For GaAlP2 (P3m1), the pressure giving a lattice parameter a of 3.9134 Å within 0.0020 Å is sought by calculation (GFN1-xTB, tblite 0.8.0). Available settings for the runs: 0, 0.5, 1, 1.5 and 2 GPa. No other values can be run.

First run at 1 GPa: 3.9302 Å. The value is too high. Pressure usually shortens the lattice parameters, so the search moves to 1.5 GPa, which gives 3.9212 Å. A linear estimate gives about 1.93 GPa. Run at 2 GPa, nearest possible: 3.9127 Å. The target was 3.9134 Å, and this result is within tolerance. Done.

Below is a list of each run from first to last.

| pressure (GPa) | a (Å) |
|---|---|
| 1 | 3.9302 |
| 1.5 | 3.9212 |
| 2 | 3.9127 |